### TaVC2 (P-6): the pressure needed for a target density

This search finds the pressure that gives TaVC2 (P-6) a density of 10.60 g/cm³, within 0.04 g/cm³. Each run is a PBEsol calculation in VASP 6.6.1. The accessible settings are limited to 0, 5, 10, 15 and 20 GPa.

A first calculation at 0 GPa returns 10.15 g/cm³.

The current value is too low, and pressure raises the density. This points to 10 GPa as the next setting. It gives 10.53 g/cm³.

The step helped but did not reach the target. A run further on, at 15 GPa, yields 10.72 g/cm³.

The settings 10 GPa and 15 GPa are neighbours, and the target of 10.60 g/cm³ falls between their results. Neither is within tolerance. The best available is 10 GPa, with 10.53 g/cm³. Interpolation between the two suggests about 11.8 GPa.

All runs described above are listed below in the order they were made.

```
pressure (GPa)	density (g/cm³)
0	10.15
10	10.53
15	10.72
```